Calculations with MACE-MPA-0, performed in MACE, were used to establish at which biaxial strain in the (001) plane the volume per atom of HfTiO4 (Pnc2) came to 11.87 Å³ within a tolerance of 0.03 Å³. Only the settings -2.4, -1.2, 0, +1.2 and +2.4 % were accessible to the calculations.

Starting at -2.4 %, the calculation gave a value of 11.29 Å³. The current value was too low, and because stretching a crystal usually gives it more volume, the search turned to the side this implied. At 0 % the result was 11.56 Å³.

A straight line through the last two results reached the target at about +2.8 %. The nearest available setting was +2.4 %, which gave 11.85 Å³. This value satisfied the tolerance set for the target, and the search finished after three runs in total.

The table below lists each of these runs in the order in which it was performed.

| strain (%) | volume per atom (Å³) |
|---|---|
| -2.4 | 11.29 |
| 0 | 11.56 |
| 2.4 | 11.85 |